### Crystals that contain caesium: locating a target volume per atom

Which of 14 crystals that contain caesium has a volume per atom of 27.8 Å³, within 2.0 Å³? Candidates are calculated one after another with PBE in VASP 6.6.1. For every candidate the mean atomic mass is already available:

```
candidate,structure,mean atomic mass (u)
Cs2I,antifluorite,130.91
CsIn,CsCl type,123.86
CsNdBr4,P4/mmm,99.46
Cs3V,Cu3Au type,112.42
Cs2Ge3,P4mm,96.74
Cs2BaP2,P-3m1,93.02
Cs3H,I4/mmm,99.93
CsH2,P4/nmm,44.98
Cs4La3B,Im-3m,119.90
CsNiSn,P4/mmm,103.44
CsMg3,Pmm2,51.46
Cs2B,antifluorite,92.21
CsV3,Cu3Au type,71.43
Cs2B4H,P4/mmm,44.30
```

Among crystals that contain caesium, a higher mean atomic mass has mostly gone with a larger volume per atom in earlier results, and the search uses this to choose. A first calculation, for CsMg3, yields 37.9 Å³. With the result too high, Cs2B4H is chosen for its lower mean atomic mass of 44.30 u. It returns 18.1 Å³. A straight line through the last two results puts the target at a mean atomic mass of about 47.81 u. Of the remaining candidates, CsH2 comes nearest (44.98 u) and gives 20.2 Å³. For a target of 27.8 Å³, the results and the search rule narrow the mean atomic mass to the range from 44.98 u to 51.46 u. No remaining candidate lies in that range. The nearest value found belongs to CsH2: 20.2 Å³.